So, for Cd2SnPb2Te5 (R3m): which biaxial strain in the (0001) plane brings its volume per atom to 32.02 Å³, to within 0.05 Å³? We'll work it out with r2SCAN, using VASP. We can only run it at -1.5, -0.75, 0, +0.75 and +1.5 %, so those are the settings to pick from.

First try: -1.5 %, which gives 31.04 Å³.

So far the result is too low. The physics helps here: stretching a crystal usually gives it more volume. Following that, we pick -0.75 %, which comes out at 31.29 Å³.

From a straight line through the last two runs, the target should be around +1.44 %. We run at +1.5 %, the nearest available setting, and get 32.01 Å³.

That's within the tolerance of the target, so we can stop here.